At which biaxial strain in the (001) plane does the volume per atom of ScAl2GaN4 (P-42m) reach 11.47 Å³, within 0.02 Å³? We answer this with PET-MAD-S 1.6 calculations in UPET 0.3.1. Only -1.6, -0.8, 0, +0.8 and +1.6 % are available as settings for the runs.

The first run, at 0 %, gives 11.64 Å³. With the value too high, we turn to -1.6 %, because stretching a crystal usually gives it more volume. This run gives 11.46 Å³. The run at -1.6 % gives 11.46 Å³ and so meets the target of 11.47 Å³. Interpolation between the runs places an exact 11.47 Å³ at roughly -1.511 %.